This search goes through 11 films with (100) faces, calculating one ionisation energy at a time with PBE in GPAW, until one comes within 0.2 eV of 7.6 eV. We start from the mean nearest-neighbour distance of each candidate, which earlier calculations have already provided:

| candidate | crystal structure | film | mean nearest-neighbour distance (Å) |
|---|---|---|---|
| In5AsP4(100) | Imm2 | 4.2 Å | 2.52 |
| AlIn2As3(100) | I-4m2 | 6.4 Å | 2.58 |
| MgZnF4(100) | P-42_1m | 9.5 Å | 1.99 |
| Al2B3As5(100) | C2 | 8.2 Å | 2.19 |
| Sn3TeSe2(100) | Immm | 4.4 Å | 2.82 |
| PdRuGe2(100) | P2_1 | 4.9 Å | 2.50 |
| Zn2CdS3(100) | I-4m2 | 7.9 Å | 2.34 |
| CdSO4(100) | Pmn2_1 | 6.6 Å | 1.62 |
| CdBiS2Br(100) | C2/m | 6.6 Å | 2.59 |
| SiGeN2O(100) | P2_1 | 9.7 Å | 1.70 |
| PdPtF8(100) | C2 | 6.7 Å | 1.91 |

For films with (100) faces, a larger mean nearest-neighbour distance has mostly gone together with a lower ionisation energy in earlier results, and this helps us decide which candidate to try. For PdRuGe2(100), the first candidate, the calculated ionisation energy is 4.6 eV. Since the result is below the target, we look for a smaller mean nearest-neighbour distance. SiGeN2O(100), at 1.70 Å, gives 6.8 eV. That is too low. Moving to a smaller mean nearest-neighbour distance, we take CdSO4(100), whose mean nearest-neighbour distance is 1.62 Å. Its result is 7.6 eV. That is close enough to 7.6 eV, and the search among the crystals is complete.